## Selecting a crystal from the crystals that contain lutetium by its band gap

To find a crystal among 9 crystals that contain lutetium with a band gap of 4.01 eV (within 0.20 eV), candidates were calculated one after another at the PBE level using GPAW 26.7.0. All calculations were carried out on structures that had been relaxed beforehand using PBEsol. The mean atomic mass of each candidate, which was already known, is listed in the following table.

| candidate | mean atomic mass (u) |
|---|---|
| LuSc2BiO6 (P4/mmm) | 57.0 |
| Lu2ScTaO7 (Ama2) | 62.5 |
| NaLuS2 (R-3m) | 65.5 |
| LuNbC2 (R-3m) | 73.0 |
| LuAlO3 (I4/mcm) | 50.0 |
| LuZrPt4 (F-43m) | 174.4 |
| LuGaO3 (R3c) | 58.5 |
| LuScF6 (P2/m) | 41.7 |
| LuTaGe2O6 (Fm-3m) | 59.7 |

Earlier results for crystals that contain lutetium show that those with a higher mean atomic mass mostly have a smaller band gap. This guides the choice among the candidates.

The search starts with LuTaGe2O6, which yields a band gap of 1.18 eV.

Since the result falls short of the target, we moved to a lower mean atomic mass and calculated LuScF6 (41.7 u), obtaining 4.93 eV.

On a linear estimate from the two most recent results, the target corresponds to a mean atomic mass near 46.1 u. The closest remaining candidate is LuAlO3, at 50.0 u. Its result is 4.05 eV.

As this value agrees with 4.01 eV within the tolerance, this is the crystal sought, and the search ends here.